Among 15 crystals that contain germanium, we looked for a crystal with an elastic constant C12 of 115.7 GPa, within 6.0 GPa. Each candidate was calculated separately with MACE-MPA-0 in MACE.

For each candidate, the volume per atom was available from previous calculations. These values are listed here.

| candidate | volume per atom (Å³) |
|---|---|
| Ge4Te3S (R3m) | 26.67 |
| Fe6Ge2C (P-62m) | 10.97 |
| TaCoNi3Ge (P3m1) | 12.39 |
| MnNiPtGe (F-43m) | 14.03 |
| Ru8Si7Ge (R3) | 13.35 |
| Si5Ge2C3 (R3m) | 14.81 |
| PdRuGe (P4/nmm) | 15.36 |
| Mn6Fe3Si2Ge (P-3m1) | 11.46 |
| Ge4Pb (I-4m2) | 26.63 |
| Pd3Ir3Si2Ge (P-6) | 14.50 |
| ZrNb2GeO8 (I-42m) | 10.95 |
| GaRh3Ge2 (P6/mmm) | 16.84 |
| Ge7Sn2Pb3 (P3m1) | 29.63 |
| ZrNiGe (half-Heusler) | 17.08 |
| Si4GeC (P3m1) | 17.45 |

Earlier results for crystals that contain germanium showed that those with a larger volume per atom mostly had a lower elastic constant C12, and this guided the choice of candidates.

The search began with TaCoNi3Ge. Its elastic constant C12 was calculated as 194.6 GPa. That was too high, so a crystal with a larger volume per atom came next: ZrNiGe, whose volume per atom was 17.08 Å³. It gave 110.9 GPa. This was the crystal we had been looking for, and the search ended there.